At what biaxial strain in the (10-10) plane does the mean nearest-neighbour distance of Si3Ge2Sn (P3m1) reach 2.4161 Å, within 0.0020 Å? To be settled by SevenNet-0 calculations in SevenNet. Only -2.4, -1.2, 0, +1.2 and +2.4 % can be run, and nothing else is available.

Run 1, at 0 %, gives 2.4433 Å.

−2.4 % next, because the value is too high and stretching a crystal usually moves its atoms apart. Result: 2.4154 Å.

That meets the target of 2.4161 Å within tolerance. No further runs needed.